## Search over share of Si replaced by Ge for a given formation energy of Si2N2O (Cmc2_1)

Which share of Si replaced by Ge brings the formation energy of Si2N2O (Cmc2_1) to −0.8704 eV/atom, within 0.0600 eV/atom? Calculations with PBEsol, done in the unnamed plane-wave code, settle this. The available settings are 0, 25, 50, 75 and 100 %. No other setting can be run.

Start at 100 %. The run gives −0.6201 eV/atom.
The value from the first run is too high. That run used an extreme setting, so only one direction is left. We take 50 % next. The result is −1.1736 eV/atom.
A linear estimate from the last two runs gives about 77 %. The run is made at 75 %, the nearest setting. Result: −0.8965 eV/atom.
This is close enough. The search stops.